**Searching among cadmium-doped crystals for a target change in volume per atom**

The aim is to find which of 13 cadmium-doped crystals has a change in volume per atom of 2.570 %, within 0.100 %. The change in volume per atom is calculated for one candidate at a time with r2SCAN in the unnamed plane-wave code.

For each candidate, the distance to the site's neighbours was already available from earlier calculations:

\begin{tabular}{lrrr}
\hline
candidate & crystal structure & defect & mean distance to neighbours (Å) \\
\hline
ZnGa2SiAs4 & I-42m & Cd-doped, cell of 40 atoms & 2.584 \\
Cu2ZnSnS4 & Pmn2\_1 & Cd-doped, cell of 32 atoms & 2.525 \\
Ga2Se3 & Cc & Cd-doped, cell of 50 atoms & 2.637 \\
GaIn3AsP3 & Cm & Cd-doped, cell of 32 atoms & 2.553 \\
Rh3Pb2S2 & R-3m & Cd-doped, cell of 28 atoms & 2.881 \\
Li2SiO3 & Cmc2\_1 & Cd-doped, cell of 36 atoms & 2.355 \\
MoP & WC type & Cd-doped, cell of 36 atoms & 2.591 \\
TiAlCo2 & Heusler & Cd-doped, cell of 32 atoms & 2.602 \\
Al6GaP7 & Cm & Cd-doped, cell of 42 atoms & 2.524 \\
SiC & P6\_3mc & Cd-doped, cell of 48 atoms & 2.163 \\
NaSrIn3P4 & P-43m & Cd-doped, cell of 36 atoms & 2.539 \\
ScGaIn2O6 & R3 & Cd-doped, cell of 40 atoms & 2.222 \\
AlIn6As7 & Cm & Cd-doped, cell of 28 atoms & 2.632 \\
\hline
\end{tabular}

Earlier results for cadmium-doped crystals show that those with a larger distance to the site's neighbours mostly have a smaller change in volume per atom. This was used to guide the choice of the next candidate.

1. Starting with Cd-doped AlIn6As7, the calculated change in volume per atom is -0.134 %.
2. Since the value is too low, the next candidate is Cd-doped ScGaIn2O6, with a smaller distance to the site's neighbours of 2.222 Å. Its result is 2.533 %.

This crystal is therefore the one the search was looking for.